The aim was to find the biaxial strain in the (001) plane at which the minimum direct gap of Al5GaAs2P4 (Cm) reached 2.339 eV, within 0.009 eV. This was determined by calculations with HSE06@PBE in GPAW. The geometries used here came from an earlier relaxation with r2SCAN. At no setting other than -2, -1, 0, +1 and +2 % was a run possible.

The run at 0 % came first and gave 2.300 eV. The result was too low, and by itself it could not show the direction to take. A run at +1 % followed and gave 2.247 eV.

The straight line through the two most recent results crossed the target near -0.7 %. At -1 %, the nearest available setting, the result was 2.337 eV. The target of 2.339 eV was thereby met within the tolerance, and the search ended after three runs.